At which share of Sn replaced by Sb does the density of states near the Fermi level of SnO (P4/nmm) reach 0.117 states/eV per atom, within 0.009 states/eV per atom? Calculations with rev-vdW-DF2 in VASP answer this. Calculations can be done at 0, 6.25, 12.5 and 25 % and at no other setting.

Starting at 25 %, the result is 0.217 states/eV per atom. A value that is too high at the outermost setting leaves a single direction open. The search therefore continues with 6.25 % and obtains 0.066 states/eV per atom.

By a linear estimate from the last two runs, the target lies at about 12.6 %. The next run is at 12.5 %, the nearest available setting, and gives 0.120 states/eV per atom. The result lies close enough to 0.117 states/eV per atom, so the search stops after three runs.